Tuning the transverse strain of HfTi3O8 (C2/m) by strain along [001] under uniaxial stress

Task: find the strain along [001] under uniaxial stress at which HfTi3O8 (C2/m) has a transverse strain of 0.3 % (tolerance 0.1 %). Method: PET-OMat-S, in UPET 0.3.1. The admissible settings are -1.6, -0.8, +0.8 and +1.6 %, and no others.

Run 1 (+1.6 %): -0.6 %. The value is too low. Given that a crystal that is stretched in one direction usually shrinks across it, the appropriate next setting is +0.8 %. The run with +0.8 % gives -0.3 %. The last two runs, joined by a straight line, put the target near -0.80 %. Run at -0.8 %, the closest available: 0.3 %. The target is 0.3 %, and this result is within the tolerance. Total: three runs.